Using PBEsol in VASP, we search for the biaxial strain in the (11-20) plane at which the volume per atom of AlGaO3 (R3c) equals 8.871 Å³, give or take 0.020 Å³. Calculations are available only at -2, -1, 0, +1 and +2 %, so the answer has to be one of these settings.

A first calculation at +2 % yields 9.354 Å³. At present the result is too high. We know that stretching a crystal usually gives it more volume, and this points towards +1 %. That setting gives 9.234 Å³. Fitting a straight line to the last two runs puts the target at about −2.0 %. We take −2 %, as close as we can get, and find 8.875 Å³. We have thus reached 8.871 Å³ within the tolerance, and the search finishes here.